Minimum direct gap of MgCd4Te5 (R3m) as a function of strain along [1-100] under uniaxial stress

Goal of this search: a minimum direct gap of 1.33 eV for MgCd4Te5 (R3m), with a tolerance of 0.01 eV. The setting varied is strain along [1-100] under uniaxial stress. Calculations use r2SCAN in the unnamed plane-wave code. We may pick from 0, +0.75, +1.5 and +2.25 %. No other setting can be run.

The first run, at 0 %, gives 1.39 eV. Because the first run sat at the end of the range and came out too high, only one side can be searched. +1.5 % is tried next. It yields 1.33 eV. Close enough. The target of 1.33 eV is reached, and the search ends after two runs.